Among 11 sulfur-doped crystals that contain nitrogen, we want one whose substitution energy comes to -0.577 eV, within 0.100 eV. The calculations use MACE-MPA-0 in MACE, one candidate at a time.

From earlier calculations we already know the distance to the site's neighbours of each candidate. Here they are:

```
candidate  crystal structure                            defect  mean distance to neighbours (Å)
YSc3InN5                 R3m         S-doped, cell of 40 atoms                            2.457
Hf3Pb3N8                Imm2         S-doped, cell of 28 atoms                            2.621
Zr3HfN4                Pm-3m         S-doped, cell of 64 atoms                            2.463
Nb2AlN3                 C2/m         S-doped, cell of 36 atoms                            2.404
In3AsPN                 P3m1         S-doped, cell of 24 atoms                            2.759
ZrNCl                      –  S-doped, sheet, cell of 24 atoms                            2.516
AlN                 wurtzite         S-doped, cell of 36 atoms                            2.251
Hf3CN2                  P2/m         S-doped, cell of 24 atoms                            2.433
TaNb2CN2                I4mm         S-doped, cell of 30 atoms                            2.513
Si5GeN8                   Pm         S-doped, cell of 42 atoms                            2.109
ZrTaCN                P4/mmm         S-doped, cell of 32 atoms                            2.416
```

To choose well, we use what earlier results show for sulfur-doped crystals that contain nitrogen, namely that a larger distance to the site's neighbours mostly comes with a lower substitution energy.

First we calculate S-doped Hf3CN2 and get a substitution energy of 2.364 eV. Too high. So we look for a larger distance to the site's neighbours and choose S-doped In3AsPN, at 2.759 Å. Its result is -2.226 eV. With a straight line through the last two results, the target should be at a distance to the site's neighbours of about 2.642 Å. Nearest to that among the rest is S-doped Hf3Pb3N8, at 2.621 Å, which gives -0.638 eV. This is the one we were after, with the target of -0.577 eV met, and the search ends after three runs.